Among 11 crystals that contain sulfur, a density of 5.99 g/cm³ (tolerance 0.10 g/cm³) is sought. Each candidate is calculated in turn with PBE+D3(BJ) using VASP 6.6.1. The following table gives the known mean atomic mass of every candidate.

```
candidate,structure,mean atomic mass (u)
W2Se3S,Pmn2_1,106
NbPtS4,C2/m,69
TiW3Se6S2,Pm,95
WMoSe2S2,P-3m1,84
Ti2ReMoS8,P3m1,53
NbWS4,Pmmn,67
Ga3In5Te2Se2S4,P3m1,83
TaWMo2Se3S5,Pm,79
HfTaVS6,P3m1,67
Ti2TeSeS2,P3m1,61
Ti2Re2SeS7,P3m1,64
```

Trend from earlier results, limited to crystals that contain sulfur: higher mean atomic mass, mostly higher density. Candidates are picked accordingly.

For W2Se3S, the first candidate, the density comes out as 9.15 g/cm³. The value is above the target, so NbPtS4 comes next. Its mean atomic mass, 69 u, is lower, and its result is 6.12 g/cm³. The result exceeds the target. Next is a crystal with a lower mean atomic mass, NbWS4 (67 u), which gives 6.22 g/cm³. Against expectation, NbWS4 moved the result away from the target. The mean atomic mass is a rough guide only. Since the value is above the target, a candidate with a lower mean atomic mass follows: Ti2Re2SeS7, at 64 u. Result: 5.99 g/cm³. This crystal meets the criterion, so no further candidates are checked.